We look for the biaxial strain in the (0001) plane that gives WSe2 (P6_3/mmc) a maximum zone-centre phonon frequency without LO shift of 296.0 cm⁻¹, to within 0.6 cm⁻¹, using PBE+D3(BJ) in GPAW. The setup allows runs at 0, +1.2, +2.4 and +3.6 % and at no other settings.

First run at 0 %: 307.0 cm⁻¹. Since the first run already uses an extreme setting and its value is too high, the search can only move one way. +1.2 % is next and gives 303.6 cm⁻¹. The linear estimate from the last two runs points to +3.9 %. We run at +3.6 %, the closest setting we have, and get 295.9 cm⁻¹. That is within the tolerance. The search takes three runs in total.